**Searching crystals that contain lead for a given bulk modulus**

Among 9 crystals that contain lead I want to find one with a bulk modulus of 67.9 GPa, within 3.0 GPa. The bulk modulus is computed with PET-OMat-S in UPET 0.3.1 for one candidate after another.

The table below lists the volume per atom of every candidate, taken from earlier calculations.

```
candidate    structure  volume per atom (Å³)
BaMnPb2         I4/mmm                  33.8
La5Pb3Br      P6_3/mcm                  32.6
Si3Pb3N8            R3                  13.2
Si2PbN4          I-42d                  12.1
Ge2SnPb3C2        P3m1                  25.3
Sn2Pb3Se2S3       C2/m                  27.4
Ge3Pb             C2/m                  28.5
LiInPtPb         F-43m                  20.0
Y2MnNiPb2        P-4m2                  23.4
```

I rely on a pattern seen earlier for crystals that contain lead: those with a larger volume per atom mostly show a lower bulk modulus. I start with La5Pb3Br, whose bulk modulus comes out at 46.9 GPa. Since the value lies below the target, I choose a crystal with a smaller volume per atom. This is Ge3Pb (28.5 Å³), which gives 45.5 GPa. With Ge3Pb the value went the wrong way, contrary to the rule of thumb. Clearly the volume per atom does not decide everything, and the search continues. Since the value lies below the target, I choose a crystal with a smaller volume per atom. This is Ge2SnPb3C2 (25.3 Å³), which gives 48.8 GPa. Too low, then. I move to Y2MnNiPb2, whose volume per atom is smaller at 23.4 Å³, and get 68.8 GPa. This is close enough to the target of 67.9 GPa, so I stop here with this crystal after four runs.